Finding the pressure that gives Rb2SnBr6 (Fm-3m) a wanted change in volume per atom

The question here concerns Rb2SnBr6 (Fm-3m): what pressure brings its change in volume per atom to -10.1 %, give or take 0.5 %? Calculations with PBEsol, carried out in VASP 6.6.1, provide the answer. Runs can be made at 1, 2, 3 and 4 GPa, but not at values in between or beyond these.

The search opens with a run at 1 GPa, and the result is -6.0 %. An extreme setting was used for the first run, and the value it produced is too high. This leaves settings on one side only, and the natural next step is 2 GPa. That run gives -10.0 %. Since this is within the tolerance, no further runs are needed, and the search ends after two runs.